Finding the pressure that gives ReMoS4 (P-6m2) the wanted volume per atom

At which pressure does the volume per atom of ReMoS4 (P-6m2) reach 16.0 Å³, within 0.1 Å³? I answer this question with PBE+D3(BJ) calculations in GPAW. The settings at which I am able to carry out runs are 0, 2, 4 and 6 GPa.

I start with a run at 0 GPa and obtain 16.9 Å³.

My result is too high at this point. Since pressure lowers the volume per atom, the next setting should be 4 GPa. It gives 16.0 Å³.

That is close enough to the target of 16.0 Å³, and I stop after two runs.